At which share of As replaced by P does the Young's modulus of TaAs (I4_1md) come to 293.06 GPa, within 3.00 GPa? PBE calculations in the unnamed plane-wave code were used to find out. Runs were possible only at 0, 25, 50, 75 and 100 %.

The search started at 0 %, which gave 251.35 GPa. The initial setting was at one end of the range, and the result was too low. All remaining candidates lay on one side of it. The next run used 50 % and gave 278.72 GPa. A straight line through the last two runs reached the target at about 76 %. The nearest available setting was 75 %, which gave 294.16 GPa. The result met the target of 293.06 GPa within the tolerance, so no further runs were made.